## Candidates from crystals of space group P-6m2 that contain fluorine with a target effective electron mass

The aim is to find, among 12 crystals of space group P-6m2 that contain fluorine, one with an effective electron mass of 0.355 mₑ, within 0.020 mₑ. Candidates are calculated one by one with PBEsol in VASP.

Candidates and their band gap, from prior calculations:

| candidate | band gap (eV) |
|---|---|
| LaMg2Te3F | 1.39 |
| RbSrCO3F | 4.22 |
| Sc2Cl3F3 | 2.14 |
| RbCaCO3F | 4.39 |
| NaCdCO3F | 2.09 |
| Lu2Cl3F3 | 4.37 |
| KSrCO3F | 4.16 |
| KSrGeO3F | 2.73 |
| RbZnCO3F | 0.99 |
| RbCdCO3F | 1.66 |
| CsCdCO3F | 1.40 |
| Mg2ScSe3F | 1.50 |

For crystals of space group P-6m2 that contain fluorine, previous results link a larger band gap to a larger effective electron mass in most cases, which informs the next choice. For Mg2ScSe3F, the first candidate, the effective electron mass comes out as 0.665 mₑ. The result exceeds the target. Next is a crystal with a smaller band gap, RbZnCO3F (0.99 eV), which gives 0.375 mₑ. This is the crystal sought, and the search ends.